## Screening films that contain oxygen by band gap

Which of 13 films that contain oxygen has a band gap of 0.752 eV, within 0.100 eV? Each candidate is calculated in turn. The calculations use PBEsol in VASP. The table below shows the mean nearest-neighbour distance for each candidate. These values come from earlier calculations.

```
candidate         crystal structure                     film  mean nearest-neighbour distance (Å)
Li2TaSbO6(11-20)                R-3                    5.2 Å                                1.910
MgSiO3(100)                    Pnma                    7.4 Å                                1.780
AgO(101)                   P4_2/mmc                    8.3 Å                                2.044
MgZn2SnO4(010)                    –  11 Å, Sn at the surface                                1.972
MgGeTeO2(100)                     –  11 Å, Te at the surface                                2.068
PbGeO3(001)                    C2/m                   13.4 Å                                1.949
Sr2TiSnO6(100)                 I4/m                    5.6 Å                                2.006
MgZn2O3(110)                      –   9 Å, Mg at the surface                                2.031
Gd2SeO2(0001)                     –  12 Å, Se at the surface                                2.458
LiGaO2(001)                I4_1/amd                    6.4 Å                                1.979
Cd3Ni2O5(110)                     –   9 Å, Ni at the surface                                1.988
LaNbO4(001)                  I4_1/a                    8.6 Å                                1.950
Cs2NiO2(110)                 I4/mmm                    6.2 Å                                2.185
```

Earlier results for films that contain oxygen show a trend. Those with a larger mean nearest-neighbour distance mostly have a smaller band gap. This guides the choice. The rule applies only to films that contain oxygen.

The opening candidate is MgGeTeO2(100), with a result of 0.000 eV. The result is too low. Next comes LiGaO2(001), with a smaller mean nearest-neighbour distance of 1.979 Å. Its value is 1.267 eV. The last two results suggest, on a straight line, a mean nearest-neighbour distance of about 2.015 Å. The nearest candidate still open is Sr2TiSnO6(100) (2.006 Å). Its result is 3.057 eV. With Sr2TiSnO6(100), the result drifted away from the target. So the mean nearest-neighbour distance is only a rough guide. The search goes on. We are above the target, so the next crystal should have a larger mean nearest-neighbour distance. AgO(101) fits, with 2.044 Å, and gives 0.000 eV. Too low. The next pick is MgZn2O3(110), whose mean nearest-neighbour distance is smaller, at 2.031 Å. The result is 0.805 eV. This crystal is the one sought. The search ends.